Calculations with PBEsol, performed in VASP for one candidate at a time, are used to find which of 9 crystals of four elements has an effective hole mass of 0.476 mₑ to within 0.040 mₑ. Earlier calculations provide the band gap for every candidate, as given in the following table.

| candidate | structure | band gap (eV) |
|---|---|---|
| Sc4GaIn3N8 | Pm | 1.065 |
| Al3GaIn3P7 | R3m | 0.929 |
| ScAu2BiO4 | P-3m1 | 1.083 |
| Rb2KAsF6 | Fm-3m | 4.489 |
| NaLiIn2Se4 | C222_1 | 1.462 |
| AuCSN | R3m | 0.996 |
| KNa4AuSb2 | R-3m | 0.380 |
| K4IBr2Cl | I4/mmm | 3.810 |
| Ca2Zn2SO3 | Pmm2 | 1.230 |

For crystals of four elements, earlier results indicate that the effective hole mass is mostly larger where the band gap is larger. This trend is used to choose the next candidate. The first calculation, for K4IBr2Cl, gives 0.827 mₑ. Since the result is too high, the search moves to a smaller band gap. The candidate NaLiIn2Se4, whose band gap is 1.462 eV, gives 0.563 mₑ. According to a linear estimate based on the last two results, the target corresponds to a band gap of about 0.688 eV. Al3GaIn3P7, at 0.929 eV, is the closest candidate remaining and gives 0.287 mₑ. The last two results, joined by a straight line, point to a band gap of about 1.294 eV. Calculation for the nearest remaining candidate, Ca2Zn2SO3 with 1.230 eV, returns 0.477 mₑ. It is thus the crystal that was sought, and the search ends here.